Finding the strain along [001] under uniaxial stress at which WMo5C6 (Amm2) reaches a target density

Using VASP 6.6.1 with TPSS, runs at several settings were made to find the strain along [001] under uniaxial stress at which the density of WMo5C6 (Amm2) is 9.83 g/cm³, within 0.01 g/cm³. Only the settings -1.5, -1, -0.5 and 0 % were available for the runs.

The search begins at 0 %, where the result is 9.78 g/cm³. It is known that stretching a crystal usually lowers its density. As the current value was too low, this pointed towards -0.5 %, and that run returned 9.80 g/cm³.

The last step went in the right direction but not far enough, so the next run was made further on at -1 %, which gives 9.83 g/cm³. That is within the tolerance, so this run concluded the search.